Biaxial strain in the (11-20) plane and the in-plane stress of TiNbVN3 (P3m1)

Calculations with PBE in VASP show at which biaxial strain in the (11-20) plane the in-plane stress of TiNbVN3 (P3m1) comes to 5.290 GPa, within 1.000 GPa. The available settings are -1.6, -0.8, +0.8 and +1.6 %. No others can be used.

We start at -0.8 %. The result is -5.646 GPa.

The current result is too low. Because more stretching needs more tensile stress, the search turned to +1.6 %, which gave 10.494 GPa.

A straight line through the last two runs reaches the target at about +0.83 %. The nearest available setting is +0.8 %. It gives 5.384 GPa.

This is close enough to the target of 5.290 GPa. The search stops here.